## A search through crystals that contain niobium for a wanted value of volume per atom

We look for a crystal with a volume per atom of 12.54 Å³, give or take 0.30 Å³, among 9 crystals that contain niobium. The calculations use PBE in CP2K and are done for one candidate at a time. The following table gives the known mean atomic mass of each candidate.

| candidate | mean atomic mass (u) |
|---|---|
| NbSeF2 (P4/mmm) | 52.47 |
| NbAlRu2 (P4/mmm) | 80.51 |
| ZrHf2Nb2N5 (I4mm) | 70.41 |
| NbMo (R-3m) | 94.43 |
| LiNb2InN4 (I-4m2) | 45.45 |
| K2TaNbO6 (Fm-3m) | 44.80 |
| TaNbO5 (Pmn2_1) | 50.55 |
| TaNbO4 (P-42_1m) | 56.31 |
| NbVBC (P3m1) | 41.67 |

For crystals that contain niobium, earlier results suggest that the volume per atom tends to be larger when the mean atomic mass is higher. We let this guide the search.

For the first candidate, TaNbO5, we obtain a volume per atom of 14.15 Å³.

We are above the target, so we move to NbVBC, with a lower mean atomic mass of 41.67 u. Its result is 10.61 Å³.

The linear estimate from the last two results is a mean atomic mass of about 46.51 u. We take LiNb2InN4, whose mean atomic mass of 45.45 u is nearest, and obtain 11.03 Å³.

After three runs, the search ends without finding the crystal. The rule we followed and the values already computed point to a mean atomic mass somewhere between 45.45 u and 50.55 u. None of the remaining candidates lies in that window. Of all the results, that of LiNb2InN4 came closest, at 11.03 Å³.